Searching crystals that contain gallium for a given formation energy

Task: among 13 crystals that contain gallium, identify one whose formation energy is -0.5883 eV/atom to within 0.0500 eV/atom. The formation energy is obtained with MACE-MPA-0 calculations in MACE, one crystal at a time. From earlier calculations, the volumes per atom of the candidates are as follows.

\begin{tabular}{lr}
\hline
candidate & volume per atom (Å³) \\
\hline
GaCuO2 (Pna2\_1) & 12.403 \\
SrScGaO4 (I4mm) & 12.661 \\
Al2Ga3InP3N3 (P31m) & 15.998 \\
AlGa3AsN3 (Amm2) & 14.206 \\
GdGa (CsCl type) & 23.747 \\
Al3Ga4P3N4 (Cm) & 14.696 \\
Y2Sc2GaInN6 (C2) & 12.793 \\
Eu2Al5GaPt2 (Amm2) & 20.095 \\
GaInCuO4 (R3m) & 12.043 \\
ScGaN2 (C2/m) & 10.647 \\
Al2Ga3As4N (R3m) & 21.297 \\
GaNi2As (Pmc2\_1) & 13.865 \\
Ga2Fe3Co3Ir2 (P4mm) & 12.714 \\
\hline
\end{tabular}

We are guided by earlier results for crystals that contain gallium: where the volume per atom is larger, the formation energy is mostly higher as well.

The calculation for SrScGaO4, taken first, gives -2.6539 eV/atom. Too low, so GdGa is tried next, with its larger volume per atom of 23.747 Å³. Result: -0.6003 eV/atom. The result agrees with the target of -0.5883 eV/atom within the tolerance, so this is the crystal sought.